# How the share of Ti replaced by Hf must be set to reach the wanted lattice parameter a in TiTe (WC type)

Problem: at which share of Ti replaced by Hf does the lattice parameter a of TiTe (WC type) reach 3.6363 Å, to within 0.0080 Å? This is answered by calculations with PBEsol in the unnamed code. The runs are restricted to 0, 33.3, 50, 83.3 and 100 %, and no other settings are available.

The first run, at 83.3 %, gives 3.6821 Å. The value is above the target. With a single run the direction is unknown, so we try 50 %, which gives 3.6646 Å. Continuing in the same direction, at 0 % the result is 3.6105 Å. Linearly, the target would lie at about 24 %. The closest setting available is 33.3 %. It gives 3.6505 Å. Between the neighbouring settings 0 % and 33.3 % the result passes 3.6363 Å, but neither comes within the tolerance. The best available is 33.3 %, giving 3.6505 Å. Drawing a straight line between the two results, the target would be reached at about 21 %.

The following table sets out each run in turn, in the order in which the calculations were made.

```
share replaced (%),a (Å)
83.3,3.6821
50,3.6646
0,3.6105
33.3,3.6505
```